We have 9 crystals of space group R-3m and want one with a volume per atom of 35.21 Å³, allowing 0.70 Å³. Calculations with rev-vdW-DF2 in Quantum ESPRESSO 7.5 are made for one candidate at a time. For every candidate the mean atomic mass is known beforehand, and we list it below.

| candidate | mean atomic mass (u) |
|---|---|
| NaSn2As2 | 82.05 |
| Bi2S3 | 102.83 |
| SnPbBr4 | 107.59 |
| PbI2 | 153.67 |
| SnS2 | 60.94 |
| GePbI2Br2 | 115.57 |
| BaPb2C2O6F2 | 54.60 |
| InTe | 121.21 |
| SnPbI4 | 138.92 |

Earlier results for crystals of space group R-3m show that those with a higher mean atomic mass mostly have a larger volume per atom. We use this to guide the choice.

Our first candidate, NaSn2As2, has a volume per atom of 25.96 Å³. This is too low, so we turn to a crystal with a higher mean atomic mass: GePbI2Br2, whose mean atomic mass is 115.57 u. It gives 35.59 Å³. That is close enough to the target of 35.21 Å³, so this crystal is our answer.